The target was a Young's modulus of 37.2 GPa, within 5.0 GPa, and the candidates were 13 crystals that contain lanthanum. I calculated them one at a time with SevenNet-0 in SevenNet 0.13.0.

Values of formation energy for all candidates were available from earlier calculations, as follows:

```
candidate    structure  formation energy (eV/atom)
LaYTe2O2          Aea2                       −2.42
LaCe2O3          P-3m1                       −2.90
LaAl2Pb2         P-3m1                       −0.15
LaSbO4          Cmc2_1                       −2.39
La4BiSb           I4mm                       −0.83
LaLuGa2O6       P4/mmm                       −2.51
LaGdP2O8         I-4m2                       −3.05
LaY4P5            R-3m                       −1.62
La2AlBiO6          R-3                       −2.73
NaLaZr2O6       P4/mmm                       −3.12
LaY5Nb2O14        C2/m                       −3.32
La2Co3AuSi4      P-4m2                       −0.68
LaScCu2O4         C2/m                       −2.33
```

In earlier results for crystals that contain lanthanum, the Young's modulus was mostly lower when the formation energy was higher, which I used to pick the next candidate.

My first pick was LaY4P5, with a result of 106.5 GPa. That was too high, so I took a crystal with a higher formation energy next: LaAl2Pb2, with a formation energy of −0.15 eV/atom. It gave 35.1 GPa. Since that was close enough to 37.2 GPa, this crystal was the one sought.